We have 9 crystals that contain nitrogen. We want one with an elastic constant C33 of 235 GPa, give or take 10 GPa. Each candidate is calculated in turn with PET-OMat-S in UPET 0.3.1. The formation energy of every candidate is known from earlier calculations. Here they are.

| candidate | structure | formation energy (eV/atom) |
|---|---|---|
| Cr2W2P3N | P3m1 | -0.30 |
| ZrTiTaN3 | P3m1 | -1.50 |
| TiNbCr2N2 | P4mm | -0.90 |
| Hf2TaNbCN3 | P4mm | -1.24 |
| GaIn2N3 | I4/mmm | 0.22 |
| CoSnN2 | P3m1 | 0.37 |
| ZrTa2N3 | P-6m2 | -1.07 |
| MgGeN2 | R-3m | -0.38 |
| InN | wurtzite | 0.03 |

For crystals that contain nitrogen, formation energy and elastic constant C33 tend to move in opposite directions. A higher formation energy mostly means a lower elastic constant C33. This trend steers the search. We calculate CoSnN2 first. Its elastic constant C33 is 215 GPa. Too low. The next choice is GaIn2N3, whose formation energy is lower, at 0.22 eV/atom. Its result is 238 GPa. That crystal meets the target of 235 GPa. The search ends after two runs.